**Screening crystals that contain thallium for a crystal with a given density of states near the Fermi level**

Suppose we need a crystal with a density of states near the Fermi level of 0.08 states/eV per atom, within 0.01 states/eV per atom, from a set of 9 crystals that contain thallium. Calculations with SCAN in VASP are done for one candidate after another. Earlier calculations provide the mean nearest-neighbour distance of each candidate, and we list these values here.

| candidate | structure | mean nearest-neighbour distance (Å) |
|---|---|---|
| MgSc2Tl | Heusler | 3.0666 |
| TlCu2Te2 | I4/mmm | 2.7859 |
| GaTlBi2 | P4/mmm | 3.3397 |
| AlTlBi2 | P4/mmm | 3.3651 |
| SrTl | CsCl type | 3.4906 |
| Li2MgTl | Heusler | 2.8575 |
| La3TlC | Pm-3m | 2.8270 |
| InTlBi2 | P4/mmm | 3.3821 |
| Lu3TlC | Pm-3m | 2.5563 |

The choice is guided by a trend seen in earlier results for crystals that contain thallium: a larger mean nearest-neighbour distance mostly comes with a higher density of states near the Fermi level.

1. Starting with SrTl, we obtain 0.53 states/eV per atom.
2. Since the result is too high, we move to Li2MgTl, whose mean nearest-neighbour distance of 2.8575 Å is smaller. Its result is 0.28 states/eV per atom.
3. The result is too high. Following the rule of thumb, we pick Lu3TlC, which has a smaller mean nearest-neighbour distance of 2.5563 Å, and obtain 0.08 states/eV per atom.

It matches the target of 0.08 states/eV per atom, and the search stops with this crystal.